# Finding the biaxial strain in the (001) plane that gives ZrTi3Si4 (Pm) a chosen in-plane stress

The question here is which biaxial strain in the (001) plane gives ZrTi3Si4 (Pm) an in-plane stress of -3.01 GPa, to within 0.30 GPa. Calculations with LDA, run in GPAW, are used to answer it. Within this protocol, a run can be made at each of -1, -0.5, +0.5 and +1 %, and at no setting outside this list.

At +0.5 %, the starting point, the calculation gives 1.47 GPa. The present result is too high, and more stretching needs more tensile stress. This points to -0.5 % as the next setting. There the value comes out at -1.52 GPa. The last two runs, joined by a straight line, point to roughly -1.00 %. The closest setting that can be used is -1 %, and it yields -3.05 GPa. This value satisfies the tolerance, so the protocol stops at this point.